At which share of Se replaced by S does the transverse speed of sound of PbSe (rock salt) come to 1.604 km/s, within 0.010 km/s? The question is addressed by calculations with SevenNet-0, carried out in SevenNet 0.13.0. Runs can be carried out at 0, 25, 50, 75 and 100 %, and at no other settings.

A first calculation is made at 75 % and gives 1.720 km/s. With the result above the target and no direction yet known, a second run at 100 % is needed. It gives 1.764 km/s. Drawing a straight line through the two most recent results puts the target near 9 %. The closest setting that can be used, 0 %, yields 1.537 km/s. From a straight line through the latest two points, the target is expected at about 30 %. The next run therefore uses 25 %, the closest available setting, and yields 1.600 km/s. That value is acceptable, and the search is complete.